For CsF (rock salt), we search for the pressure that brings the maximum zone-centre phonon frequency without LO shift to 129 cm⁻¹, allowing a deviation of 2 cm⁻¹. All runs use PBEsol in Quantum ESPRESSO 7.5. Only the following settings are available for runs: 0, 1, 2 and 3 GPa.

A first calculation at 0 GPa yields 115 cm⁻¹. An initial calculation at the limit of the range gave a value below the target. Only settings in one direction are therefore left, and 2 GPa follows with 140 cm⁻¹. Drawing a straight line through the last two results, we expect the target near 1.1 GPa. We run at 1 GPa, the closest setting available, and obtain 128 cm⁻¹. Since this is within the tolerance, the search is finished after three runs.

It helps to see all the runs together. The table gives them in the order in which they were done.

```
pressure (GPa)  max. phonon at Γ, no LO shift (cm⁻¹)
0                                                115
2                                                140
1                                                128
```